At which share of S replaced by Se does HfS2 (single layer) reach a lattice parameter a of 3.6758 Å, within 0.0060 Å? Runs with PBE in VASP answer this. Only 0, 25, 50, 75 and 100 % are open for calculation.

Run 1: 50 %, result 3.7060 Å. Above target. One run does not show which way to go, so 75 % is tried next: 3.7395 Å. Drawing a line through the last two results gives about 27 %. At 25 % the result is 3.6757 Å. This result is close enough to 3.6758 Å, and the search ends.